**Search over biaxial strain in the (001) plane for a chosen strain normal to the plane of InP (zinc blende)**

The question is which biaxial strain in the (001) plane brings the strain normal to the plane of InP (zinc blende) to 0.545 %, within 0.100 %. Each run uses PBEsol+D3(BJ) in SIESTA. Runs can be made at -1, -0.5, +0.5 and +1 % and at no other settings.

A first calculation at +1 % yields -1.154 %.

Because a crystal that is stretched in a plane usually gets thinner across it, a value that is too low points to +0.5 %. That setting gives -0.571 %.

The last two runs, joined by a straight line, point to about -0.46 %. -0.5 % is the closest available and gives 0.578 %.

The result lies within tolerance, and the search is complete after three runs.